Out of 13 crystals of space group I-42d, the aim was to find one with a minimum direct gap of 4.3 eV, allowing 0.1 eV. Candidates were calculated one after another with LDA in GPAW. All crystal structures had been relaxed beforehand with r2SCAN.

The table below listed the candidates with their mean atomic mass, which was known before the search began.

\begin{tabular}{lr}
\hline
candidate & mean atomic mass (u) \\
\hline
GaCuS2 & 49.3 \\
SrGeH2O4 & 28.3 \\
ScAgSe2 & 77.7 \\
AgGaS2 & 60.4 \\
SiTe2 & 94.4 \\
SnS2 & 60.9 \\
CaGeH2O4 & 22.3 \\
GeS2 & 45.6 \\
ZnSiP2 & 38.9 \\
GePbH2O4 & 43.2 \\
SiSe2 & 62.0 \\
LiInS2 & 46.5 \\
CdSiAs2 & 72.6 \\
\hline
\end{tabular}

Earlier data on crystals of space group I-42d showed a higher mean atomic mass mostly paired with a smaller minimum direct gap. The next candidate was chosen with this in mind.

1. For the first candidate, SiTe2, the calculation gave 1.4 eV.
2. Since the value was below the target, the search moved to a lower mean atomic mass with GaCuS2, at 49.3 u, which gave 0.7 eV.
3. Contrary to the rule of thumb, the value for GaCuS2 lay further from the target, which showed that mean atomic mass alone did not decide the outcome. We continued. Since the value was below the target, the search moved to a lower mean atomic mass with CaGeH2O4, at 22.3 u, which gave 4.3 eV.

This crystal fell within the tolerance, so the search was complete after three runs.